## Screening crystals that contain oxygen for a desired density

The aim is to find, among 13 crystals that contain oxygen, one with a density of 5.04 g/cm³ within 0.10 g/cm³. Candidates are calculated one at a time with SevenNet-0 in SevenNet 0.13.0.

The table below gives the known mean atomic mass of every candidate.

\begin{tabular}{lrr}
\hline
candidate & structure & mean atomic mass (u) \\
\hline
LaYSi2O7 & C2 & 36 \\
Fe2TeSO8F2 & C2 & 31 \\
NbInPb2O6 & P4/mmm & 72 \\
ZrHfSi2O8 & P-4m2 & 38 \\
ZrHfC2O8 & I-4m2 & 35 \\
TiV3O8 & Immm & 27 \\
YScO3 & R3c & 36 \\
Li3CuO3 & P4\_2/mnm & 19 \\
RuWMoO9 & P4mm & 44 \\
MgHf2O5 & Cmcm & 58 \\
HfGeO3 & cubic perovskite & 60 \\
Y2TaNbO8 & P1 & 48 \\
WMoO6 & P4/mmm & 47 \\
\hline
\end{tabular}

Among crystals that contain oxygen, a higher mean atomic mass has in earlier results mostly gone with a higher density. The search makes use of this.

Starting with Fe2TeSO8F2, the result is 3.83 g/cm³. The value lies below the target. The next candidate has a higher mean atomic mass: WMoO6, at 47 u, which gives 5.44 g/cm³. A straight line through the last two results puts the target at a mean atomic mass of about 43 u. Of the candidates left, RuWMoO9 comes nearest (44 u), and it gives 5.09 g/cm³. This crystal fulfils the requirement. No further candidates are examined.